The task is to pick out, from 9 crystals of four elements, a crystal whose Young's modulus is 208.04 GPa within 8.00 GPa. Candidates are run one after another with SevenNet-0+D3(BJ) in SevenNet.

From previous calculations, the volume per atom of each candidate is as follows.

\begin{tabular}{lrr}
\hline
candidate & structure & volume per atom (Å³) \\
\hline
ZrHf2Se4S2 & Cm & 23.224 \\
Mg2ZrSiO6 & R3 & 10.062 \\
Na3AlSiSe & Ima2 & 23.994 \\
Al2GaB3N6 & Cm & 8.214 \\
AlGaIn2Se6 & P-6m2 & 24.471 \\
Ga2Tl2TeSe3 & P3m1 & 29.016 \\
Ga2InBiO6 & P-3m1 & 12.622 \\
Y3Al2In3N8 & Cm & 12.333 \\
Al4Te2SeS & P3m1 & 26.134 \\
\hline
\end{tabular}

In earlier results for crystals of four elements, a lower Young's modulus was mostly found together with a larger volume per atom. This steers the choice.

Started with Na3AlSiSe. Its Young's modulus comes out at 26.14 GPa. Going to a smaller volume per atom because the value is too low: Mg2ZrSiO6, volume per atom 10.062 Å³, result 210.48 GPa. This is the crystal sought (target 208.04 GPa). Search stopped after two runs.